A density of 6.829 g/cm³, within 0.090 g/cm³, is sought among 8 crystals of four elements. For this purpose, the candidates are calculated individually with SIESTA at the LDA level. Known values of the mean atomic mass are collected for every candidate in the table below.

```
candidate     structure  mean atomic mass (u)
GeSnBr2O2          P4mm                 63.86
Na2Nb3TeS6        P-62m                 53.72
Zn4Hg2Te3Se3       P3m1                106.87
Ga4SbAsP2            Cm                 67.19
SnBi2P2I2           R3m                121.77
AlIn3Sb2As2          C2                 95.60
Sc4AlInN6            Cm                 33.81
Li5AlTeN2        P4/mmm                 24.14
```

Earlier results for crystals of four elements show that those with a higher mean atomic mass mostly have a higher density. This was used to guide the choice of candidates.

For Na2Nb3TeS6, the first candidate, the density is calculated to be 4.471 g/cm³.

Since the value is too low, the search moves to a higher mean atomic mass. For SnBi2P2I2, with 121.77 u, 7.188 g/cm³ is obtained.

Assuming a linear relation between the last two points, the target corresponds to a mean atomic mass of roughly 112.78 u. Among the candidates left, Zn4Hg2Te3Se3 is closest at 106.87 u, and it yields 6.777 g/cm³.

As this value lies within the tolerance of the target, the search among the crystals was concluded with this candidate.